**Which biaxial strain in the (001) plane gives TaNbCN (Pm) the wanted density**

Finding the biaxial strain in the (001) plane at which the density of TaNbCN (Pm) is 10.82 g/cm³, within 0.02 g/cm³, took several SevenNet-l3i5 calculations in SevenNet 0.13.0, which I describe below. The settings open to us are -1, 0, +1 and +2 %, and no other values can be run.

To begin with I tried 0 %, which gave 10.95 g/cm³. Since the value was too high and stretching a crystal usually lowers its density, the sensible next step was +2 %. It gave 10.67 g/cm³. Drawing a straight line through the last two results puts the target at roughly +0.9 %. The closest setting I could use was +1 %, and there the result was 10.81 g/cm³. Since this lies within the tolerance, the search was complete after three runs.